This part of the data set looks for a crystal among 10 crystals of space group P-4m2 that contain phosphorus whose bulk modulus is 86.47 GPa, to within 2.00 GPa. Candidates are calculated one after the other with PBEsol in VASP.

The following table lists the candidates together with their volume per atom, which earlier calculations had already provided.

| candidate | volume per atom (Å³) |
|---|---|
| GaBP2 | 15.47 |
| Al3InP4 | 21.59 |
| InBP2 | 17.52 |
| In3AgP2Te2 | 28.99 |
| GaAlP2 | 20.30 |
| LiIn3P2Te2 | 28.50 |
| AlIn5P6 | 24.47 |
| Li2Zn2SbP | 17.96 |
| In3AuP2Te2 | 28.87 |
| GaInP2 | 22.63 |

Since earlier results for crystals of space group P-4m2 that contain phosphorus show that those with a larger volume per atom mostly have a lower bulk modulus, the volume per atom served as a guide in choosing the next candidate. The search starts with GaBP2, whose bulk modulus comes out at 117.02 GPa. To bring the value down, the search turns to Al3InP4, which has a larger volume per atom of 21.59 Å³. Its result is 81.74 GPa. From a straight line through the previous two points, the target should correspond to a volume per atom of about 20.77 Å³. The candidate nearest to this is GaAlP2, with 20.30 Å³, which gives 85.75 GPa. This crystal is therefore the one the search was looking for, found after three runs.